# Setting the lattice parameter a of GaAs (zinc blende) by share of Ga replaced by In

At which share of Ga replaced by In does the lattice parameter a of GaAs (zinc blende) reach 6.19 Å, within 0.02 Å? PET-OMat-S calculations in UPET answer this. The accessible settings are limited to 0, 25, 50, 75 and 100 %.

The first run, at 25 %, gives 5.87 Å.

Below the target, and with one run the way to go is unclear. The run at 50 % gives 5.98 Å.

A straight line through the two latest results meets the target near 98 %, so the next run uses 100 % and gives 6.19 Å.

This matches the target within the tolerance. The search ends here, after three runs.